### Crystals of space group Immm with a specified electron–phonon coupling constant

Among 13 crystals of space group Immm, a crystal is sought whose electron–phonon coupling constant is 0.12 ± 0.01. Candidates are calculated one by one with r2SCAN in the unnamed plane-wave code. Earlier calculations give the following values of Fermi velocity for the candidates.

```
candidate	mean Fermi velocity (×10⁵ m/s)
NiRh2	2.802
TiMo3	5.070
Cu2Ru	3.845
Rh2Ru	5.182
Au2Pt	8.450
PtRu2	5.059
Rh2Ir	5.129
NbMo3	7.363
PtRh2	4.102
Cu2Rh	3.186
WMo3	7.384
PdRh2	3.193
VMo3	6.881
```

For crystals of space group Immm, earlier results indicate that the electron–phonon coupling constant is mostly smaller where the Fermi velocity is higher. The search uses this as a guide.

PtRu2 is calculated first. Its electron–phonon coupling constant is 0.41. The result exceeds the target. The next candidate has a higher Fermi velocity: Au2Pt (8.450 ×10⁵ m/s), giving 0.13. This is the crystal sought. The search is complete after two runs.